One candidate at a time, the volume per atom of 11 crystals that contain cadmium is calculated with PBE+U in VASP 6.6.1 until one lies within 0.50 Å³ of 14.85 Å³.

Each candidate's mean atomic mass, known beforehand, appears in the table below.

```
candidate           mean atomic mass (u)
V2CdS2O10 (Fddd)                      29
Cr2CdP2O10 (Fddd)                     29
BaCdFe4O8 (Imm2)                      43
CrAlCd2O5 (Ima2)                      43
Mn2Cd3O7 (I4/mmm)                     47
Eu5Zn3Cd2 (P4/mmm)                   118
Eu2Zn11Cd6 (R-3m)                     89
NaCdCoF6 (P321)                       34
CdNi2F8 (I422)                        35
Eu2CdSi3 (Fddd)                       83
Cd2CoWO6 (P2_1/c)                     56
```

Guiding the choice is a trend seen in earlier results for crystals that contain cadmium, where a higher mean atomic mass mostly goes with a larger volume per atom.

For CdNi2F8, the first candidate, the volume per atom comes out as 13.15 Å³. With the result too low, BaCdFe4O8 is chosen for its higher mean atomic mass of 43 u. It yields 14.54 Å³. That value lies close enough to 14.85 Å³, and this crystal ends the search after two runs.